## Finding a crystal with a target density of states near the Fermi level among crystals of space group I4/mmm that contain mercury

Candidate by candidate, PBEsol calculations in VASP test 11 crystals of space group I4/mmm that contain mercury for a density of states near the Fermi level within 0.030 states/eV per atom of 0.332 states/eV per atom.

The following table collects the mean nearest-neighbour distance of each candidate, as known from earlier calculations.

| candidate | mean nearest-neighbour distance (Å) |
|---|---|
| Ba2Hg | 3.500 |
| Mg2HgO3 | 2.115 |
| CdHg3 | 3.150 |
| MgHg2 | 2.920 |
| HgPd3 | 2.811 |
| ZnHg2N2 | 2.086 |
| Hf2Hg | 3.017 |
| Hg5Te4Se | 2.907 |
| HgSn4S5 | 2.795 |
| Ag5Hg4 | 2.893 |
| CuHg3 | 2.997 |

Earlier results for crystals of space group I4/mmm that contain mercury show that those with a larger mean nearest-neighbour distance mostly have a higher density of states near the Fermi level as well. This trend guides the choice of candidates. We begin with MgHg2, which gives 0.274 states/eV per atom. To raise the value, we try CuHg3, with a mean nearest-neighbour distance of 2.997 Å, which is larger. It returns 0.320 states/eV per atom. This crystal fits the target, and the search finishes after two runs.